Lattice parameter b of AlGa3In2As6 (Cm) and the share of Ga replaced by B required for a given value

This entry determines, by calculations with PBEsol in Quantum ESPRESSO 7.5, the share of Ga replaced by B that brings the lattice parameter b of AlGa3In2As6 (Cm) to 3.8296 Å within 0.0200 Å. Only the settings 0, 33.3, 66.7 and 100 % may be used for the runs.

A first run at 0 % gives 4.1013 Å. At the extreme setting used first, the value was too high. This leaves only the settings on one side to be tried. The run at 33.3 % gives 3.9725 Å. Linear estimation from the last two runs suggests 70 %. Taking the nearest available setting, 66.7 %, one obtains 3.8353 Å. This falls within the tolerance of the target, so the search ends.